# Screening of crystals that contain bismuth with respect to minimum direct gap

The aim was to find which of 12 crystals that contain bismuth has a minimum direct gap of 0.95 eV to within 0.07 eV. Candidates were calculated one after another with VASP 6.6.1 at the r2SCAN+D3(BJ) level. For each candidate, the formation energy obtained in earlier calculations is summarized in the table below.

| candidate | structure | formation energy (eV/atom) |
|---|---|---|
| BiSb3Te3Se3 | Cm | -0.2335 |
| Bi4Te4SeS | P2/m | -0.3477 |
| BiSbTe2Se | C2 | -0.1535 |
| BiSbSe3 | R3m | -0.3517 |
| Li2Bi2SO3 | Imm2 | -1.3062 |
| BiBrO | P4/nmm | -1.3884 |
| Bi4Te3O3 | R3m | -0.5551 |
| CaMg2Bi2 | P-3m1 | -0.6789 |
| In5BiSe9 | Cm | -0.6341 |
| BiSb3Se6 | Cm | -0.3155 |
| In2BiSbTe6 | Pm | -0.2898 |
| BiSbTeSe2 | P2/m | -0.2757 |

Among crystals that contain bismuth, a higher formation energy has been found in earlier results to go mostly with a smaller minimum direct gap, and the selection was guided accordingly.

For Bi4Te4SeS, the first candidate, the minimum direct gap was calculated as 0.56 eV. The result lay below the target. Accordingly, a candidate with a lower formation energy was selected, namely Bi4Te3O3 (-0.5551 eV/atom), which gave 1.00 eV. This crystal is therefore the one that was sought, and the search was ended.